Using PBEsol in the unnamed code, we compute the mean nearest-neighbour distance of 11 crystals of space group Pmc2_1 one by one until a candidate reaches 2.04 Å within 0.02 Å. The candidates and their known mean atomic mass are as follows.

\begin{tabular}{lr}
\hline
candidate & mean atomic mass (u) \\
\hline
AlInAs2 & 73 \\
NiIrSi2 & 77 \\
SrSc2HfO6 & 45 \\
GaInSbN & 80 \\
ZrPdSi2 & 63 \\
PdPtSiGe & 101 \\
TiGeO4 & 31 \\
HfTiPb2N4 & 87 \\
SrSc2ZrO6 & 36 \\
SrSc2TiO6 & 32 \\
PdPtSi2 & 89 \\
\hline
\end{tabular}

Among crystals of space group Pmc2_1, earlier results indicate that the mean atomic mass and the mean nearest-neighbour distance mostly rise together, with a higher mean atomic mass pointing to a larger mean nearest-neighbour distance. This guides the search.

For GaInSbN, the first candidate, the calculation gives 2.20 Å.

This is too high, so we turn to a crystal with a lower mean atomic mass: ZrPdSi2, with a mean atomic mass of 63 u, gives 2.50 Å.

ZrPdSi2 departs from the expected trend and moves the value away from the target. Other factors than the mean atomic mass play a role, and the search continues. Since the result is too high, the next candidate has a lower mean atomic mass. SrSc2TiO6 (32 u) gives 2.04 Å.

The crystal thus meets the target of 2.04 Å, and no further candidate is needed.